Using the unnamed code with PBEsol, runs at several settings were made to find the pressure at which the density of Y2InN3 (P-3m1) is 7.148 g/cm³, within 0.030 g/cm³. Only the settings 0, 5, 10 and 15 GPa were available for the runs.

The first run, at 0 GPa, gives 6.769 g/cm³.

Physics gives a clear hint here: pressure raises the density. With the value too low, the next setting to try was 10 GPa, and it produced 7.130 g/cm³.

This meets the target: at 10 GPa the result is 7.130 g/cm³, after two runs in total.